**Finding the pressure that gives AlGaNi6 (P4/mmm) a chosen volume per atom**

For AlGaNi6 (P4/mmm), we look for the pressure that gives a volume per atom of 10.86 Å³ (within 0.01 Å³). Calculations with PBEsol in VASP 6.6.1 will tell us. We can only run the calculation at a fixed set of settings. These are 0, 1.5, 3 and 4.5 GPa.

Our starting point is 0 GPa. There the value is 10.94 Å³. Physics tells us that pressure lowers the volume per atom. The value is too high, so we step to 3 GPa. The result is 10.79 Å³. From a straight line through the last two results, we expect the target near 1.6 GPa. The nearest setting on offer is 1.5 GPa. There we get 10.86 Å³. That is within the tolerance, so the search ends.